Task: find the biaxial strain in its plane at which the maximum zone-centre phonon frequency without LO shift of BiSbSe3 (single layer) reaches 192.87 cm⁻¹, within 0.60 cm⁻¹. Calculations with PBEsol in VASP 6.6.1 answer this. Runs are possible only at 0, +0.75, +1.5 and +2.25 %.

At 0 %, the first result is 201.21 cm⁻¹.

Already at an end of the range, the first run gave a value that is too high. That leaves settings on one side only. Next is +0.75 %, which gives 197.14 cm⁻¹.

A straight line through the last two runs reaches the target near +1.54 %. The nearest available setting is +1.5 %, which gives 192.93 cm⁻¹.

Here the search ends, since the result is within the tolerance.